Which of 9 films that contain sulfur reaches an ionisation energy of 7.03 eV within 0.09 eV? I address this with PBE0@PBE calculations in GPAW, one candidate after another. All structures were relaxed with PBEsol prior to the calculations reported here.

From earlier calculations, I have the following values of band gap for the candidates.

```
candidate       crystal structure    film  band gap (eV)
CdPbS2(10-10)                R-3m   5.8 Å            2.5
ZnCd2SeS2(100)              I-4m2   4.1 Å            3.6
CaSO4(110)                  F-43m   6.0 Å            7.6
Na3PS4(001)                 I-43m  17.3 Å            4.2
ZnS(110)              zinc blende   9.5 Å            4.4
Ge2TeS(010)                    Cm   4.0 Å            2.1
RbSO2F(001)                P2_1/m  13.6 Å            6.5
Cs2S3(100)                 Cmc2_1   7.6 Å            3.6
Ir2SbAsS2(001)               P2_1   5.9 Å            1.6
```

I guide the selection by a trend seen in earlier results for films that contain sulfur: a larger band gap mostly comes with a higher ionisation energy.

Ge2TeS(010) is calculated first and gives 5.49 eV. The result falls short of the target. I therefore choose ZnS(110), whose band gap is larger at 4.4 eV, and obtain 7.24 eV. A straight line through the last two results puts the target at a band gap of about 4.1 eV. Of the remaining candidates, Na3PS4(001) (4.2 eV) comes closest and gives 6.81 eV. I conclude the search after three runs without finding the wanted crystal. The search rule, together with the computed values, places the required band gap between 4.2 eV and 4.4 eV, and none of the candidates not yet tried lies there. Of all results, the value for ZnS(110), 7.24 eV, came closest.